### Finding a crystal with the wanted substitution energy among gold-doped crystals that contain silicon

We have 8 gold-doped crystals that contain silicon and want the one whose substitution energy is 1.661 eV, give or take 0.040 eV. Using PBE in the unnamed plane-wave code, we compute the substitution energy candidate by candidate. Here is the distance to the site's neighbours for each candidate, taken from earlier calculations.

```
candidate   crystal structure                      defect  mean distance to neighbours (Å)
Co4NiSi10                C2/m  Au-doped, cell of 30 atoms                            2.530
MgHfSi2O7                  C2  Au-doped, cell of 44 atoms                            2.445
PdPt5Si3                   C2  Au-doped, cell of 36 atoms                            2.757
Co3Ni2Si10               C2/m  Au-doped, cell of 30 atoms                            2.531
Ni2PdPtSi4                 Pm  Au-doped, cell of 32 atoms                            2.647
Ni5Pt3Si8                  Pm  Au-doped, cell of 32 atoms                            2.682
NiPdSi2                P2_1/m  Au-doped, cell of 32 atoms                            2.688
SrAl2GaSi               P-3m1  Au-doped, cell of 40 atoms                            2.596
```

Earlier results for gold-doped crystals that contain silicon show that those with a larger distance to the site's neighbours mostly have a lower substitution energy. We use this to guide the choice.

The first candidate, Au-doped MgHfSi2O7, comes out at 7.101 eV. Too high, so we move to a larger distance to the site's neighbours and try Au-doped NiPdSi2 (2.688 Å), which gives 1.345 eV. The last two results, joined by a straight line, suggest a distance to the site's neighbours of about 2.675 Å. Nearest among the rest is Au-doped Ni5Pt3Si8 with 2.682 Å, and it comes out at 1.640 eV. Close enough to 1.661 eV. This crystal is the one we were after.